Using MACE-MPA-0 in MACE, we look for the share of Sn replaced by Ti that brings the mean nearest-neighbour distance of GeSn3O8 (C2/m) to 1.969 Å, within 0.006 Å. You may choose only among 0, 33.3, 66.7 and 100 %, since no other settings can be run.

We start at 33.3 %. This gives 1.957 Å. The value is below the target. With only one run, the direction is not yet known, so we try 0 % next, which gives 1.986 Å. No available setting meets the tolerance. The neighbouring settings 0 % and 33.3 % give results on either side of 1.969 Å, and of these 33.3 % comes closest with 1.957 Å. Interpolating linearly between them, the target would be reached at about 20 %.